**Tuning the Fermi velocity of NbVCN (P3m1) by biaxial strain in the (11-20) plane**

The question is which biaxial strain in the (11-20) plane gives NbVCN (P3m1) a Fermi velocity of 3.618 ×10⁵ m/s, allowing a deviation of 0.020 ×10⁵ m/s. I answer it with VASP, at the r2SCAN+rVV10 level. Before these calculations I relaxed the crystal structures with a different method, PBE. For this question I am restricted to runs at -1.5, 0, +1.5 and +3 %.

A first calculation at 0 % yields 3.529 ×10⁵ m/s. This lies too low, but from one point I cannot tell which way the setting should move. A second run at +1.5 % gives 3.423 ×10⁵ m/s. On a straight line through the last two runs the target lies at about -1.3 %, so I go to -1.5 %, the nearest setting on offer. It gives 3.614 ×10⁵ m/s. This result lies close enough to 3.618 ×10⁵ m/s, and the search ends after three runs.